Log: volume per atom of SiGe3 (P-4m2) as a function of biaxial strain in the (001) plane

Target for SiGe3 (P-4m2): a volume per atom of 22.6 Å³, within 0.1 Å³. I change the biaxial strain in the (001) plane and calculate each setting with r2SCAN in GPAW. The settings open to me are -3, -1.5, 0, +1.5 and +3 %, and nothing else.

I started at 0 % and got 22.2 Å³. Result is too low. From physics, stretching a crystal usually gives it more volume. Next I ran +3 %, and it gave 23.0 Å³.

Drawing a straight line through the last two points puts the target near +1.5 %. At +1.5 %, the nearest available, the result is 22.6 Å³. This is within tolerance, so the search ends after three runs.